### Selecting one of the crystals of space group P4/mmm that contain oxygen by its transverse speed of sound

This section searches 15 crystals of space group P4/mmm that contain oxygen for a transverse speed of sound of 4.12 km/s, with a tolerance of 0.06 km/s. The transverse speed of sound is calculated for each candidate in turn, with MACE-MPA-0 in MACE 0.3.16. The mean atomic mass of each candidate is already known and is listed below:

```
candidate,mean atomic mass (u)
RbHf2GaO6,60.8
KRu2BiO6,54.6
Mg2ZnCdO4,36.3
Sr2HfTaO6,63.1
KLaTiRuO6,42.3
NaRu2BiO6,53.0
RbRu2BiO6,59.3
HfSnPb2O6,80.8
Ba2SrHf3O9,69.4
HfNbPb2O6,78.2
BaCaRu2O6,47.6
TiTaPb2O6,73.9
ReWO6,58.3
La3Al2RuO9,47.7
CsLiNb2O6,42.2
```

The choice is guided by a trend seen in earlier results for crystals of space group P4/mmm that contain oxygen: those with a higher mean atomic mass mostly show a lower transverse speed of sound.

The first candidate is NaRu2BiO6, with a transverse speed of sound of 2.52 km/s.

Too low, so CsLiNb2O6 is tried next, with a lower mean atomic mass of 42.2 u. Its result is 4.14 km/s.

Since the value is within the tolerance, this crystal is the answer, and no further crystals need to be checked.